### Screening crystals of space group P4/mmm for a set maximum zone-centre phonon frequency without LO shift

This search runs through 12 crystals of space group P4/mmm, one PET-OMAD-S calculation in UPET 0.3.1 at a time, until a maximum zone-centre phonon frequency without LO shift of 359.14 cm⁻¹, within 50.00 cm⁻¹, turns up.

Below, each candidate appears with its known mean atomic mass.

| candidate | mean atomic mass (u) |
|---|---|
| Nb4CN3 | 53 |
| SiH2S | 16 |
| NbCo2Rh | 78 |
| MgZnSe2 | 62 |
| MgZn2Cu | 55 |
| Sr2VInO6 | 44 |
| Mg2CdPI2Cl | 69 |
| TaW2Mo | 161 |
| CsN3 | 44 |
| CaSnBi2 | 144 |
| Ta2Al5Cu | 70 |
| Cs2AgBiI6 | 134 |

In earlier results for crystals of space group P4/mmm, candidates whose mean atomic mass is higher mostly have a maximum zone-centre phonon frequency without LO shift that is lower. This guides which one the search tries.

Nb4CN3 goes first, with a maximum zone-centre phonon frequency without LO shift of 643.46 cm⁻¹.

That is too high, so we pick a crystal with a higher mean atomic mass: NbCo2Rh, with 78 u. It gives 239.84 cm⁻¹.

On a straight line, the target sits at a mean atomic mass around 71 u. We pick Ta2Al5Cu, whose mean atomic mass of 70 u comes closest, and obtain 346.19 cm⁻¹.

The result meets the target of 359.14 cm⁻¹, so this crystal is the answer.